# Finding the thickness of a film with (001) faces that gives MgZn2 (C2/c) a target density of states near the Fermi level

At what thickness of a film with (001) faces does the density of states near the Fermi level of MgZn2 (C2/c) come to 0.317 states/eV per atom, within 0.009 states/eV per atom? To find out, we ran PBEsol calculations in VASP 6.6.1 at several settings. The settings open to us are 4.8, 7.2, 9.6 and 12.1 Å, and no runs are possible in between.

Starting from 4.8 Å, the result is 0.450 states/eV per atom. The first run used the setting at the very end of the range, and its result came out too high. That leaves only the settings on one side of it, so the next run used 9.6 Å, which gave 0.278 states/eV per atom.

The target falls between the values at 4.8 Å and 9.6 Å. A run at 7.2 Å, in between, yields 0.315 states/eV per atom. This meets the tolerance, and the search is finished.